## Finding the share of Ti replaced by Zr that gives TiNiGe (half-Heusler) a chosen Debye temperature

We want to find the share of Ti replaced by Zr at which TiNiGe (half-Heusler) has a Debye temperature of 491 K, give or take 3 K. To do so, we run calculations with HSE06 in the unnamed plane-wave code. It helps to keep in mind that the calculations cover just 0, 25, 50, 75 and 100 %, and nothing beyond these settings.

A first calculation at 50 % yields 475 K. This falls short of the target. One result alone cannot tell us the direction to go, so we try 75 % next and get 464 K.

Drawing a straight line through the two most recent results points to about 14 %. We take the closest setting, 25 %, and get 490 K. The value now falls within the accepted range around the target, so the search is complete after three runs.